We looked for the share of In replaced by Al that brings the lattice parameter c of In4BP5 (Cm) to 9.606 Å (tolerance 0.030 Å), calculating with vdW-DF-C09 in SIESTA. We can carry out calculations at 0, 25, 50, 75 and 100 %, and at no other settings.

At 25 % the result is 9.674 Å. That is too high, and one run does not show which way to go, so we tried 75 % next, which gives 9.378 Å. Between 25 % and 75 % the target must be crossed, so 50 % comes next. It gives 9.502 Å. The search ends without a match. The results for 25 % and 50 %, which are neighbours, bracket 9.606 Å, yet both fall outside the tolerance. 25 % comes closest with 9.674 Å. Linear interpolation puts the target at about 35 %.